The target is an elastic constant C13 of 36.1 GPa, within 4.0 GPa. There are 8 crystals of space group P4_2/mmc to choose from. Candidates are calculated one by one, using PET-OMAD-S in UPET. Earlier calculations give the mean nearest-neighbour distance of each candidate. The table lists them.

```
candidate	mean nearest-neighbour distance (Å)
PdO	2.023
AgGeAs	2.548
AlWMo2	2.529
AgSnAs	2.623
PtS	2.306
SrAgAs	2.645
Ti2AlW	2.501
PdS	2.309
```

Among crystals of space group P4_2/mmc, a larger mean nearest-neighbour distance mostly goes with a lower elastic constant C13. Earlier results show this. We use it to pick the next candidate. First comes AlWMo2. Its result is 116.8 GPa. This lies above the target. A larger mean nearest-neighbour distance should help. SrAgAs is taken next, with a mean nearest-neighbour distance of 2.645 Å. The result is 18.9 GPa. Draw a straight line through the last two results. It reaches the target near a mean nearest-neighbour distance of 2.625 Å. The closest remaining candidate is AgSnAs, with 2.623 Å. Its result is 36.5 GPa. This is the crystal we were looking for.